**Tuning the minimum direct gap of WMoO6 (P4/n) by strain along [100] under uniaxial stress**

For WMoO6 (P4/n), we look for the strain along [100] under uniaxial stress that gives a minimum direct gap of 0.745 eV within 0.005 eV. The minimum direct gap is calculated with PBE, using SIESTA. Before these calculations, the structures had been relaxed with PBEsol, which is a different method. Only the following settings can be used in a run: -2, -1, 0, +1 and +2 %.

We start at 0 %. The result is 0.704 eV. This is too low. One run does not show which direction to go, so a second run is made at +1 %. It gives 0.608 eV.

Since the result moved the wrong way, we change direction and run at −1 %. The result is 0.734 eV. The target is not yet reached, but the direction is correct. The next setting is −2 %, which gives 0.759 eV. No available setting meets the tolerance. The settings −2 % and −1 % are neighbours, and the target of 0.745 eV falls between their results. Of these, −1 % comes closest, with 0.734 eV. Linear interpolation between them places the target at about −1.4 %.